# CsPbF3 (cubic perovskite): strain normal to the plane as controlled by biaxial strain in the (001) plane

The question addressed here is what biaxial strain in the (001) plane gives CsPbF3 (cubic perovskite) a strain normal to the plane of 0.5 %, to within 0.1 %. Each step is a calculation with PBE, carried out in GPAW. The available settings are limited to -2, -1, +1 and +2 %.

Run 1 is at +2 % and gives −0.9 %. The current value is too low, and a crystal that is stretched in a plane usually gets thinner across it. The search therefore continued with +1 %, which produced −0.5 %. The direction was correct but the step too short. A run at −1 % returns 0.5 %. The value is accepted, being within the tolerance, and the search ends.